For HfTi3N2 (Amm2), I'm looking for the biaxial strain in the (010) plane that gives a volume per atom of 12.794 Å³ ± 0.020 Å³, using PET-OMAD-S in UPET. The settings we could run are -0.5, 0, +0.5 and +1 %. Nothing in between was computed.

Starting at -0.5 % gives 12.711 Å³. Stretching a crystal usually gives it more volume. Given that the value is too low, +0.5 % is the sensible next setting, and it gives 12.913 Å³. A straight line through the last two runs reaches the target at about -0.09 %. The nearest available setting is 0 %, which gives 12.800 Å³. Close enough to the target of 12.794 Å³. Done after three runs.